Among 10 crystals of space group F-43m, one with a volume per atom within 0.400 Å³ of 22.257 Å³ is sought. Calculations are performed with MACE-MPA-0 in MACE for a single candidate at a time. Known values of the mean atomic mass are listed for each candidate in the table below.

| candidate | mean atomic mass (u) |
|---|---|
| Au4PbBi | 200.68 |
| Cu8SeSO2 | 54.28 |
| MgTi4CoO8 | 28.76 |
| ZrZnNi4 | 65.23 |
| NbAlCuPt | 94.63 |
| BaCaAlRuO6 | 40.15 |
| CuRu2P2I2 | 83.06 |
| FeCoNi2 | 58.04 |
| BaSrHfTiO6 | 54.73 |
| MgTi4MnO8 | 28.48 |

In earlier results for crystals of space group F-43m, the crystals with a higher mean atomic mass mostly also have a larger volume per atom. The search makes use of this. The first candidate is MgTi4MnO8, with a calculated volume per atom of 11.380 Å³. Since the result is too low, the search moves to a higher mean atomic mass. The candidate NbAlCuPt, whose mean atomic mass is 94.63 u, gives 15.219 Å³. This is too low, so a crystal with a higher mean atomic mass is taken next. The choice is Au4PbBi, with a mean atomic mass of 200.68 u, and it gives 22.447 Å³. The search among the crystals is therefore complete, with this crystal meeting the target of 22.257 Å³.